Question: at which pressure does the volume per atom of VC (rock salt) reach 8.207 Å³, within 0.020 Å³? I answer it with LDA calculations in GPAW. The settings available to me are 0, 5, 10, 15 and 20 GPa, and no others.

At 0 GPa the first run gives 8.554 Å³. Pressure lowers the volume per atom. With the current value too high, that points me to 10 GPa, and the run there gives 8.321 Å³.

Taking the last two points as a straight line puts the target at roughly 14.9 GPa, so I go to 15 GPa, the nearest setting. It gives 8.216 Å³. That is inside the tolerance, and I need no further runs.